**YNbO4 (Cmmm): band gap against pressure**

Aim: find the pressure at which YNbO4 (Cmmm) has a band gap of 2.33 eV, within 0.01 eV, using PBE in CP2K 2026.2. The geometries used here were relaxed with r2SCAN beforehand. Calculations can be done at 0, 3, 6 and 12 GPa and at no other settings.

The first run, at 0 GPa, gives 2.26 eV. The opening run took the outermost setting and fell short of the target. This leaves a single direction open. Moving to 6 GPa gives 2.33 eV. This meets the target of 2.33 eV within tolerance, and no further runs are needed.